## Searching among crystals of space group P-3m1 that contain phosphorus for a chosen elastic constant C12

We want a crystal with an elastic constant C12 of 40.6 GPa, to within 2.0 GPa, from a list of 12 crystals of space group P-3m1 that contain phosphorus. The calculations, with PET-MAD-S 1.6 in UPET 0.3.1, go one candidate at a time.

The table below gives the volume per atom for each candidate, taken from earlier calculations.

| candidate | volume per atom (Å³) |
|---|---|
| Be2HgP2 | 15.6 |
| CaCd2P2 | 22.4 |
| BaSrMg4P4 | 24.2 |
| Li2LaYCu4P4 | 15.6 |
| AlIn2AsP2 | 19.8 |
| LiLaCu2P2 | 16.2 |
| GaIn2AsP2 | 20.1 |
| AlIn2SbP2 | 21.4 |
| Be2PbP2 | 17.1 |
| V3WP4 | 13.5 |
| CaPb2P2 | 27.8 |
| ScTaP2 | 17.5 |

Earlier results for crystals of space group P-3m1 that contain phosphorus show that those with a larger volume per atom mostly have a lower elastic constant C12. This trend guides the choice among the candidates.

The calculation for BaSrMg4P4, the first candidate, gives 26.6 GPa.

Since the value falls short, the search moves to AlIn2SbP2, whose volume per atom of 21.4 Å³ is smaller. It gives 56.7 GPa.

Joining the last two results with a straight line points to a volume per atom near 22.9 Å³. The closest remaining candidate is CaCd2P2, at 22.4 Å³, which yields 39.7 GPa.

The target of 40.6 GPa has now been reached closely enough, and this crystal ends the search after three runs.